## Screening crystals of two elements for a particular minimum optical phonon frequency

One at a time, 13 crystals of two elements are examined with PET-OMat-S+D3(BJ) in UPET to find a crystal whose minimum optical phonon frequency comes to 218.02 cm⁻¹, within 8.00 cm⁻¹. Earlier calculations provide the mean nearest-neighbour distance of each candidate, as listed below.

```
candidate,mean nearest-neighbour distance (Å)
AlSe (P-6m2),2.46
Sb2S3 (Pnma),2.55
FeB2 (Pnma),1.83
ZnS (P6_3mc),2.33
TiO2 (I4_1/amd),1.94
Sb2Te3 (Pnma),2.91
WS2 (R3m),2.41
BAs (wurtzite),2.06
MnS2 (P-1),2.23
PbO (P4/nmm),2.34
Al2O3 (R3m),1.87
ScCl3 (R-3),2.49
Sb2Se3 (Pnma),2.69
```

For crystals of two elements, earlier work suggests a general tendency: where the mean nearest-neighbour distance is larger, the minimum optical phonon frequency is mostly lower. The search makes use of this.

The search starts with ZnS, which gives 56.41 cm⁻¹.

The result falls short of the target, and the search turns to a smaller mean nearest-neighbour distance. The choice is FeB2, at 1.83 Å, which yields 222.07 cm⁻¹.

With this value close to 218.02 cm⁻¹, the search has found its crystal after two runs.